### Choice of share of Ge replaced by Si for a target shear modulus of Co3NiGe2 (Pm)

Runs with MACE-MPA-0 in MACE determine at which share of Ge replaced by Si the shear modulus of Co3NiGe2 (Pm) comes to 82.4 GPa, within 1.0 GPa. Calculations are available only at 25, 50, 75 and 100 %.

Starting at 100 %, the result is 97.6 GPa. With the value of the first run too high at the extreme setting, the search can proceed in one direction only. It continues with 50 %, giving 83.0 GPa. With the target of 82.4 GPa met within tolerance, no further run is needed. The search took two runs.